Find which of 9 crystals that contain gallium has a minimum direct gap within 0.06 eV of 2.13 eV. Each candidate is calculated in turn, using rVV10 in VASP 6.6.1. Before these calculations, the structures were relaxed with PBEsol. The table gives the known mean atomic mass of each candidate.

```
candidate   structure  mean atomic mass (u)
AlGaInN3         P2_1                  42.3
Ga6SbAsP4          Cm                  61.6
Al4GaAs5          R3m                  55.2
Al4GaP5           R3m                  33.3
YScGaN3          P3m1                  40.9
Ga2InN3          Imm2                  49.4
Al4GaSb5          R3m                  78.6
Ga2AsN3          Imm2                  42.7
Sc2GaInSe6         R3                  74.8
```

Earlier results for crystals that contain gallium show that those with a higher mean atomic mass mostly have a smaller minimum direct gap. This guides the choice.

The calculation for Ga2AsN3, taken first, gives 0.38 eV. Since the value falls short of the target, we choose a lower mean atomic mass: Al4GaP5 (33.3 u), which gives 2.11 eV. Result: Al4GaP5 gives 2.11 eV, which meets the target. Two runs were needed in all.